The aim is to find which of 10 crystals that contain calcium has a maximum zone-centre phonon frequency without LO shift of 741.72 cm⁻¹, within 20.00 cm⁻¹. The maximum zone-centre phonon frequency without LO shift is calculated for one candidate at a time with CHGNet 0.3.0 in the chgnet package. The bulk modulus of each candidate, known from earlier calculations, is listed in the following table.

\begin{tabular}{lrr}
\hline
candidate & structure & bulk modulus (GPa) \\
\hline
Ca2VGaO6 & P2\_1/c & 148.92 \\
CaCoCO2 & P4/mmm & 145.46 \\
Ca2TiGeO6 & P4/mmm & 186.30 \\
CaCdCo4O8 & F-43m & 87.05 \\
SrCaAl2O6 & P4/mmm & 133.18 \\
Ca2VGeO6 & P4/mmm & 174.02 \\
BaCaMn2O6 & P4/mmm & 106.04 \\
CaSnO3 & cubic perovskite & 185.46 \\
Ca2VSbO6 & P2\_1/c & 130.52 \\
Ca2ScVO6 & P2\_1/c & 137.72 \\
\hline
\end{tabular}

Among crystals that contain calcium, earlier calculations indicate that those with a higher bulk modulus generally also have a higher maximum zone-centre phonon frequency without LO shift, and the selection was made on this basis.

The first calculation, for Ca2VGaO6, yields a maximum zone-centre phonon frequency without LO shift of 796.25 cm⁻¹. To lower the result, a candidate with a lower bulk modulus is selected: Ca2ScVO6 (137.72 GPa), giving 752.69 cm⁻¹. This crystal is therefore the one sought.